It was to be determined at which biaxial strain in the (100) plane the volume per atom of WMoSeS3 (Cm) comes to 17.60 Å³ within 0.03 Å³. Calculations were performed with SevenNet 0.13.0 at the SevenNet-0+D3(BJ) level. Calculations can be performed only at the following settings: -0.75, 0, +0.75 and +1.5 %.

The first run, at +1.5 %, gave 18.22 Å³.

So far the result is too high. It is known that stretching a crystal usually gives it more volume. Accordingly, 0 % is chosen as the next setting, and 17.82 Å³ is obtained.

A linear estimate from the two most recent runs gives about -0.82 %. Since -0.75 % is the nearest available setting, it was used. The result was 17.61 Å³.

This lies within the tolerance, and the search is ended.

All runs described above are listed in the table below in the order in which they were performed.

| strain (%) | volume per atom (Å³) |
|---|---|
| 1.5 | 18.22 |
| 0 | 17.82 |
| -0.75 | 17.61 |